For ScN (rock salt), the biaxial strain in the (001) plane was varied to bring the mean nearest-neighbour distance to 2.234 Å, within 0.001 Å. Each run was an SCAN calculation in VASP 6.6.1. For this question, the available settings were 0, +0.8, +1.6 and +2.4 %, and each run used one of these values.

At 0 %, the first calculation gave 2.247 Å. With the first result too high at the outermost setting, only one direction was left to search. I then ran +0.8 %, and it gave 2.243 Å. A straight line through the last two runs reached the target at about +2.60 %. The nearest available setting was +2.4 %, which gave 2.225 Å. A linear estimate based on the last two runs gave about +1.60 %. The run at the nearest available setting, +1.6 %, gave 2.234 Å. Since this lay within the tolerance, no further runs were needed, and four runs had been made in total.